Among 11 crystals of three elements, the workflow searches for one with a band gap of 5.854 eV within 0.090 eV. The band gap is obtained from B1WC calculations in VASP, one candidate at a time. Before these calculations, the structures had been relaxed with a different method, r2SCAN. Each candidate's mean atomic mass is already known. The table below lists these values.

\begin{tabular}{lr}
\hline
candidate & mean atomic mass (u) \\
\hline
TlPbBr3 (Pnma) & 130 \\
YCuO2 (R-3m) & 46 \\
YAgO2 (R-3m) & 57 \\
Ca5SeS4 (C2/m) & 41 \\
Zn4SeS3 (P-43m) & 55 \\
NaYO2 (R-3m) & 36 \\
Bi2SO2 (Pnnm) & 96 \\
Sn6Te5Se (C2/m) & 119 \\
YAuO2 (R-3m) & 79 \\
Al5GaAs6 (P-4m2) & 55 \\
Al5GaSb6 (P-4m2) & 78 \\
\hline
\end{tabular}

Earlier results for crystals of three elements show that those with a higher mean atomic mass mostly have a smaller band gap. The next candidate is chosen with this in mind.

The search begins with Zn4SeS3, which gives 2.852 eV. The result is below the target. The search therefore moves to a crystal with a lower mean atomic mass, NaYO2 (36 u), which gives 5.806 eV. The search is complete after two runs, because this crystal matches the target within the tolerance.